We searched 12 crystals that contain selenium for one with a minimum direct gap of 1.228 eV (within 0.090 eV). Candidates were calculated one after another with HSE06 in PySCF. We did not relax the structures again. They had been relaxed earlier with PBE.

For each candidate, the mean atomic mass was known beforehand:

```
candidate    structure  mean atomic mass (u)
In2SeS          Pmn2_1                  85.2
Cd2PbSeS2         P3m1                  95.9
GeSeS               Cc                  61.2
Zn2TeSe           P3m1                  84.3
In2CdTe2Se2         C2                 107.9
Cd2SeS            P3m1                  84.0
Hg2PbSeS2         P3m1                 125.2
Zn2TeSe          P-4m2                  84.3
BaSe         rock salt                 108.2
SnPb2SeS2         P3m1                 112.7
CdPbTeSe           R3m                 131.5
Pb2TeSe           R-3m                 155.2
```

Among crystals that contain selenium, a higher mean atomic mass had mostly gone with a smaller minimum direct gap in earlier results, and we chose candidates accordingly.

A first calculation for BaSe gave 3.205 eV.

This was too high, so a crystal with a higher mean atomic mass came next: Pb2TeSe, whose mean atomic mass is 155.2 u. It gave 0.817 eV.

Since the result was too low, we chose CdPbTeSe, with a lower mean atomic mass (131.5 u). Its result was 1.230 eV.

So this was the crystal in question, found after three runs.